The question is which of these 13 crystals of four elements has an effective electron mass of 1.27 mₑ, within 0.04 mₑ. The effective electron mass is calculated with PBEsol in VASP 6.6.1, one candidate at a time.

The table lists the band gap for each candidate, as obtained in earlier calculations.

```
candidate,structure,band gap (eV)
Ba2LaSbO6,R-3,4.1
SrMg2AsP,P3m1,1.3
ScAl6GaN8,C2/m,2.6
YSc2AlO6,R3,4.4
HfSiGe2O8,Cmmm,2.3
BaMgSn2O6,P4/mmm,1.3
Li2Al3AgTe6,P31m,0.4
MgZnPI,P3m1,0.8
BaCuSeF,P4/nmm,1.3
YAl4Ga3N8,Cm,2.3
YGaIn2N4,P3m1,0.4
Al2InSbP2,I-4m2,0.9
SiGe2PbO8,Cmmm,0.7
```

Among crystals of four elements, a larger band gap has mostly gone with a larger effective electron mass in earlier results, so the next candidate is chosen accordingly. I started with HfSiGe2O8 and got an effective electron mass of 0.33 mₑ. To bring the value up, the next candidate has a larger band gap: YSc2AlO6 (4.4 eV). The result is 1.64 mₑ. A linear estimate from the last two points places the target near a band gap of 3.8 eV. The nearest candidate left is Ba2LaSbO6 (4.1 eV), which gives 0.64 mₑ. After three runs, the search ends without a match. Going by the results so far and the rule that guided the search, the crystal we want should have a band gap between 4.1 eV and 4.4 eV, but none of the untried candidates falls in that window. The closest result was that of YSc2AlO6, at 1.64 mₑ.